## Target volume per atom for Si5Ge4PbC2 (Cm): search over biaxial strain in the (001) plane

This search targets a volume per atom of 19.24 Å³, within 0.02 Å³, for Si5Ge4PbC2 (Cm), varying the biaxial strain in the (001) plane. All runs use PET-OMat-S in UPET 0.3.1. Calculations are available only at the following settings: 0, +0.5, +1 and +1.5 %.

At +1.5 %, the first run yields 19.52 Å³.

It is known that stretching a crystal usually gives it more volume. As the value was too high, the search moved to +1 %, and the result was 19.38 Å³.

Linear estimation from the last two runs places the target near +0.50 %. The closest available setting, +0.5 %, gives 19.24 Å³.

This meets the target within the tolerance. In total, three runs were needed.